The aim is to find the strain along [0001] under uniaxial stress that brings the volume per atom of InP (wurtzite) to 27.937 Å³ within 0.040 Å³, using revPBE calculations performed in SIESTA 5.4.2. The available runs are restricted to the settings 0, +1.5, +3 and +4.5 %.

Starting at 0 %, the calculation returns 27.409 Å³. The last value was too low. Because stretching a crystal usually gives it more volume, the search continued at +1.5 %, where the value is 27.663 Å³.

A straight line through the last two runs reaches the target at about +3.1 %. The nearest available setting is +3 %, which gives 27.930 Å³. This meets the target within the tolerance, and the search is concluded.